Mean nearest-neighbour distance across crystals that contain vanadium: search for a target value

Sought here is a crystal among 11 crystals that contain vanadium with a mean nearest-neighbour distance of 2.3541 Å, within 0.0300 Å. Values come from PBEsol in the unnamed plane-wave code, one candidate at a time. Listed below: the known mean atomic mass of all candidates.

```
candidate  structure  mean atomic mass (u)
SrVBi2        I4/mmm                139.13
TiTaV2O8          Cm                 38.22
Sr2VInS6        Pmm2                 53.34
TaVB2          P-6m2                 63.38
TaV2Ge6         C222                 79.85
V2Co          I4/mcm                 53.61
NbV3C4         Pm-3m                 36.72
HfNbV2N4      P4/mmm                 53.66
VN             P-62m                 32.47
VW2Si6          Fmmm                 65.24
ScVO4         I4_1/a                 26.65
```

The choice is guided by earlier results for crystals that contain vanadium: where the mean atomic mass is higher, the mean nearest-neighbour distance is mostly larger too.

First up: HfNbV2N4, with a mean nearest-neighbour distance of 2.1124 Å. That is too low, so a crystal with a higher mean atomic mass is next: TaV2Ge6, whose mean atomic mass is 79.85 u. It gives 2.5818 Å. Linear estimate: a mean atomic mass near 67.15 u. The closest remaining candidate is VW2Si6 at 65.24 u, which yields 2.5699 Å. Above target, so the search moves to a lower mean atomic mass: TaVB2 at 63.38 u gives 2.1483 Å. Outcome: no crystal found. The results and the guiding rule point to a mean atomic mass between 63.38 u and 65.24 u for the wanted crystal, with 2.3541 Å as the aim, yet no untried candidate lies in that interval. Runs made: four runs. Closest result: 2.1483 Å, for TaVB2.